Share of P replaced by Sb required for a target lattice parameter a in B2PN (P3m1)

The task is to find the share of P replaced by Sb at which the lattice parameter a of B2PN (P3m1) reaches 3.16 Å, within 0.02 Å. This is determined by calculations with PBE in VASP. Only the settings 0, 33.3, 66.7 and 100 % can be run.

The first run, at 66.7 %, gives 3.11 Å. The value lies below the target. To fix the direction, a further run at 0 % is made. It gives 2.90 Å. The previous step led away from the target, so 100 %, on the other side, is tried next. The result is 3.23 Å. Settings 66.7 % and 100 % are adjacent among those available, and the target of 3.16 Å lies between their results. Neither result is within the tolerance. The closest is that of 66.7 %, at 3.11 Å. Linear interpolation between the two results reaches 3.16 Å at about 81 %.